This section locates, by EAM calculations in LAMMPS, the biaxial strain in the (001) plane for which the density of ZrTaCu2 (P4mm) equals 10.73 g/cm³ within 0.01 g/cm³. Calculations are available only at 0, +1, +2 and +3 %.

The first run, at 0 %, gives 10.80 g/cm³. The value so far is too high. Since stretching a crystal usually lowers its density, the next run used +2 %, which gave 10.67 g/cm³. A straight line through the two most recent points meets the target near +1.1 %. The run at +1 %, the nearest possible setting, yields 10.74 g/cm³. With this, the search for 10.73 g/cm³ is complete after three runs.